We want to find the biaxial strain in the (110) plane at which VMnP (P4/nmm) has a density of 6.13 g/cm³, give or take 0.01 g/cm³. To find it, we run MACE-MPA-0 calculations in MACE 0.3.16. The available settings are limited to 0, +1, +2 and +3 %.

The first calculation is done at +2 %. It comes out at 6.23 g/cm³.

Our current value is too high, and stretching a crystal usually lowers its density. The search therefore moves to +3 %, which gives 6.13 g/cm³.

That is within the tolerance, so the search ends here.